We search 10 crystals of space group P-3m1 for a density of 7.9 g/cm³ within 0.2 g/cm³, running PBE in the unnamed code for one candidate after another.

The mean atomic mass is available for each candidate beforehand:

```
candidate  mean atomic mass (u)
AlCu5                      57.5
Si                         28.1
Cd3O2                      73.8
Cs2Zr2Ru                  109.9
Ir3Ru2                    155.8
AlC                        19.5
K2PtO2                     61.1
Al2BSe                     35.9
Ga2SnO2                    58.0
Sc3BP2                     34.6
```

For crystals of space group P-3m1, earlier results link a higher mean atomic mass to a higher density in most cases. This trend guides which candidate is tried next.

1. First, Sc3BP2 is calculated, giving a density of 3.3 g/cm³.
2. That is too low, so a crystal with a higher mean atomic mass comes next: Cd3O2, with a mean atomic mass of 73.8 u. It gives 7.8 g/cm³.

With this result, the sought crystal is found and the search is complete.